For CuAuSn2 (Pnnm), we seek the strain along [010] under uniaxial stress giving a transverse strain of -0.823 %, with a tolerance of 0.070 %, from PBE calculations carried out in VASP 6.6.1. Calculations are available only at -2, -1, +1 and +2 %.

At -1 %, the first calculation yields 0.372 %. It is known that a crystal that is stretched in one direction usually shrinks across it. As the result was too high, the search moved to +2 % and obtained -0.788 %. This result lies within the tolerance, which ends the search after two runs.